For Zr5CuSn3 (P6_3/mcm), the density is to reach 7.530 g/cm³, within 0.010 g/cm³. The strain along [0001] under uniaxial stress needed for this is found with PET-OMat-S calculations in UPET. The calculations cover only the settings -1.5, 0, +1.5 and +3 %.

At 0 %, the first run gives 7.598 g/cm³. The result so far is too high. Since stretching a crystal usually lowers its density, the next setting is +3 %. It gives 7.465 g/cm³. A straight line through the last two points crosses the target at about +1.5 %. The run at +1.5 %, the nearest setting, gives 7.532 g/cm³. The result is close enough to the target. The search took three runs.